### A search of crystals that contain germanium for a given bulk modulus

Among 11 crystals that contain germanium, one is to be found whose bulk modulus equals 33.86 GPa within a tolerance of 8.00 GPa. The candidates are calculated one after another, with PET-MAD-S 1.6+D3(BJ) in UPET 0.3.1.

Earlier calculations provide the volume per atom for every candidate, as given in the following table.

```
candidate,volume per atom (Å³)
W2MoSi4Ge2 (C2),13.580
Mg2GeSnN4 (Pc),12.727
Ge3N4 (Fd-3m),9.775
Ru4Ge3Pb (R3),15.319
Zn4Ge2SnPbAs8 (C2),23.804
GeSnTe3S (P1),32.521
Mg2Ag4Ge2Te7S (P1),29.929
GePbC2 (P-4m2),14.912
Ge2Sn2Se7S (Cm),24.108
Si3Ge3N8 (C2),10.262
W2MoSi3Ge3 (C2),13.850
```

Earlier results for crystals that contain germanium show that those with a larger volume per atom mostly have a lower bulk modulus. This is used to guide the choice of the next candidate.

The search is begun with Zn4Ge2SnPbAs8, for which 62.90 GPa is obtained. The value lies above the target. A candidate with a larger volume per atom is therefore needed, and Ge2Sn2Se7S, with 24.108 Å³, is calculated, giving 37.95 GPa. Since the target of 33.86 GPa is met within the tolerance, this crystal is taken as the answer.